### A crystal with a chosen maximum zone-centre phonon frequency without LO shift among crystals that contain phosphorus

Which of 12 crystals that contain phosphorus has a maximum zone-centre phonon frequency without LO shift of 621.82 cm⁻¹, within 10.00 cm⁻¹? Runs with revPBE in SIESTA test one candidate at a time.

For each candidate, earlier calculations provide the mean nearest-neighbour distance. These values are listed below.

```
candidate          mean nearest-neighbour distance (Å)
MoP (WC type)                                    2.471
LaP (rock salt)                                  3.048
InP (zinc blende)                                2.608
AlBP2 (P-4m2)                                    2.141
InP (wurtzite)                                   2.609
Al2PN (R3m)                                      2.053
InBP2 (P-4m2)                                    2.210
TaNbP2 (Imm2)                                    2.545
AlP (zinc blende)                                2.397
InAgPCl (P3m1)                                   2.536
Al3As2P (P3m1)                                   2.447
SrHfP2 (R-3m)                                    2.777
```

Earlier results for crystals that contain phosphorus show a trend. Those with a larger mean nearest-neighbour distance mostly have a lower maximum zone-centre phonon frequency without LO shift. This guides the choice of candidates.

The search starts with SrHfP2. Result: 318.35 cm⁻¹. Below the target. Next candidate: InBP2, with a smaller mean nearest-neighbour distance of 2.210 Å. Result: 627.38 cm⁻¹. This crystal meets the target. The search is complete.